**Finding the biaxial strain in the (001) plane that gives CrFeI4 (Cmmm) a desired density of states near the Fermi level**

At which biaxial strain in the (001) plane does the density of states near the Fermi level of CrFeI4 (Cmmm) come to 0.798 states/eV per atom, within 0.004 states/eV per atom? We settle this by calculations with PBEsol in VASP. Calculations are available only at the following settings: -2, -1, 0, +1 and +2 %.

Starting at −1 %, the result is 0.731 states/eV per atom. Since the result is too low and one point says nothing about the trend, we add a run at +1 %. It gives 0.799 states/eV per atom. The result lies within the tolerance of the target value, so no further runs are needed.